Using PBEsol in VASP, we calculate the effective electron mass of 10 crystals of space group I4mm, one at a time, until we find one at 0.21 mₑ within 0.01 mₑ.

The table below gives the band gap for each candidate, taken from earlier calculations.

| candidate | band gap (eV) |
|---|---|
| Sr4Cu4Se2SOF4 | 0.76 |
| Y2BiSb3Br2O8 | 0.61 |
| Sr3ScNbO7 | 0.44 |
| BaLaAlO4 | 2.65 |
| YSc2Al2N5 | 0.35 |
| ZrSnPb2O6 | 2.31 |
| Cs2SnBr5Cl | 1.35 |
| Ba3HfTiO7 | 1.87 |
| CsKMnF4 | 1.59 |
| ZrGe2SnO6 | 1.58 |

Earlier results show that, for crystals of space group I4mm, the effective electron mass is mostly larger where the band gap is larger. This is the rule we use to pick candidates.

Starting with CsKMnF4, we find an effective electron mass of 0.48 mₑ. Too high. The next candidate should have a smaller band gap, so we pick Sr3ScNbO7, with 0.44 eV, and get 0.43 mₑ. We are too high, which points to a crystal with a smaller band gap. With 0.35 eV, YSc2Al2N5 fits, and it gives 0.22 mₑ. This is the crystal we were looking for.